One of 11 films with (110) faces is wanted with a maximum atomic spin moment of 3.08 μB, within 0.10 μB. Candidates are calculated one at a time with PBEsol, using GPAW. Each candidate's mean nearest-neighbour distance has been calculated before, and those values are collected below.

| candidate | crystal structure | film | mean nearest-neighbour distance (Å) |
|---|---|---|---|
| TiMnGa2(110) | Pmmm | 6.6 Å | 2.617 |
| Mn2CdSi(110) | P4/mmm | 5.8 Å | 2.506 |
| Al2Fe3Rh5(110) | – | 10 Å, Al at the surface | 2.542 |
| Mn2AlW(110) | Heusler | 4.1 Å | 2.444 |
| CrAlCo2(110) | Heusler | 4.0 Å | 2.284 |
| TiVMnCo(110) | P4mm | 8.2 Å | 2.373 |
| MnRh(110) | CsCl type | 10.6 Å | 2.546 |
| MnInNi2(110) | Heusler | 6.3 Å | 2.499 |
| MnRh2Sn(110) | Heusler | 6.6 Å | 2.614 |
| AlFeCo2(110) | Heusler | 4.0 Å | 2.357 |
| MnFeNiPd(110) | Pmm2 | 6.4 Å | 2.479 |

Among films with (110) faces, the mean nearest-neighbour distance and the maximum atomic spin moment tend to rise together in earlier results, so a larger mean nearest-neighbour distance points to a larger maximum atomic spin moment. This helps decide where to look. The first candidate is MnRh2Sn(110), and its maximum atomic spin moment comes out at 3.81 μB. Since the value is above the target, the search moves to a crystal with a smaller mean nearest-neighbour distance, namely MnRh(110) (2.546 Å), which gives 3.63 μB. A linear estimate places the target at a mean nearest-neighbour distance of around 2.338 Å, so the next candidate is AlFeCo2(110), whose mean nearest-neighbour distance is 2.357 Å. It gives 2.60 μB. Drawing a straight line through the two latest results suggests a mean nearest-neighbour distance of roughly 2.445 Å. The nearest remaining candidate is Mn2AlW(110), at 2.444 Å, which yields 1.73 μB. The result for Mn2AlW(110) moved away from the target, against the rule of thumb, so the mean nearest-neighbour distance is evidently not all that counts. The search goes on. Since the value is below the target, the search moves to a crystal with a larger mean nearest-neighbour distance, namely Al2Fe3Rh5(110) (2.542 Å), which gives 3.13 μB. With that, the target of 3.08 μB is met within the tolerance, and the search has found its crystal after five runs.